# Target minimum direct gap for BaTiO3 (Amm2): scan of biaxial strain in the (010) plane

Calculations with PBE in VASP determine the biaxial strain in the (010) plane that brings the minimum direct gap of BaTiO3 (Amm2) to 2.862 eV within 0.010 eV. Runs are possible only at -4.5, -3, -1.5 and 0 %.

At -3 %: 2.753 eV. The value is too low, and the direction is not yet known. A second run at -1.5 % gives 2.861 eV. That matches 2.862 eV within tolerance, and the search stops here, after two runs.